## Searching crystals that contain yttrium for a given degree of spin polarisation near the Fermi level

Which of 11 crystals that contain yttrium has a degree of spin polarisation near the Fermi level of 101.72 %, within 3.00 %? This is answered by calculating the degree of spin polarisation near the Fermi level of one candidate at a time, with r2SCAN in VASP. The crystal structures had been relaxed with PBEsol before these calculations were made.

For every candidate, the mean atomic mass is already known. It is given in the following table.

```
candidate,structure,mean atomic mass (u)
CaY2CrO6,R-3,36.59
GdYAs2,R-3m,99.00
YCoNi4,Cmmm,63.77
GdYSi4,I-4m2,59.75
LaYV2O6,P-3m1,42.57
YCo2,cubic Laves,68.92
ErYInCd,F-43m,120.85
YRu3Pb2,P6/mmm,134.42
Y2AlRuO6,P4/mmm,40.19
BaYMn2O5,P4/mmm,46.23
Y2CoAg,P4/mmm,86.15
```

Among crystals that contain yttrium, earlier results suggest that the degree of spin polarisation near the Fermi level mostly falls as the mean atomic mass rises. The search uses this to choose the next candidate.

GdYSi4 is calculated first, with a result of 0.09 %.

That is below the target. The next candidate therefore has a lower mean atomic mass: CaY2CrO6, at 36.59 u, which gives 100.00 %.

This is the crystal that was looked for, found after two runs.